The search described here concerns the biaxial strain in the (110) plane at which the in-plane stress of Ba2ZrPbO6 (P4/mmm) attains -1.57 GPa, allowing a deviation of 0.30 GPa. It relies on calculations with PBE, run in GPAW. For this purpose, computations are limited to the values -1, -0.5, +0.5 and +1 %.

The first run, at -1 %, gives -2.82 GPa. It is known that more stretching needs more tensile stress. As the value at this stage is too low, the search proceeds to -0.5 %, which gives -1.37 GPa. The value falls within the accepted tolerance, which brings the search to an end after two runs.